Candidate by candidate, PET-MAD-S 1.6 calculations in UPET test 12 crystals that contain tungsten for a maximum zone-centre phonon frequency without LO shift within 30.00 cm⁻¹ of 907.44 cm⁻¹. The search can draw on the mean atomic mass, known for all candidates and listed below.

```
candidate  structure  mean atomic mass (u)
Li2HfWO6        P4/m                 47.22
ReW2            Fmmm                184.63
TiWO5           Amm2                 44.53
ZrHf2WC4        C2/m                 85.01
WMoO6           P4/n                 46.97
BaW2PbO8         I-4                 70.02
Ti3Ru2W       P4/mmm                 88.26
Ti2WSnS8        C2/m                 54.56
TaW2Mo3           Pm                139.41
Al3W2         I4/mmm                 89.73
VW2N3            R32                 76.77
Ti4WC2N3         R3m                 44.14
```

For crystals that contain tungsten, earlier results link the two properties in opposite directions: where the mean atomic mass is higher, the maximum zone-centre phonon frequency without LO shift is mostly lower. That pattern steers the search.

We begin with WMoO6, which gives 1011.18 cm⁻¹.

To bring the value down, we try Ti2WSnS8, with a mean atomic mass of 54.56 u, which is higher. It returns 387.79 cm⁻¹.

Since the value lies below the target, we choose Li2HfWO6 for its lower mean atomic mass, 47.22 u. Its result is 906.90 cm⁻¹.

This crystal fits the target, and the search finishes after three runs.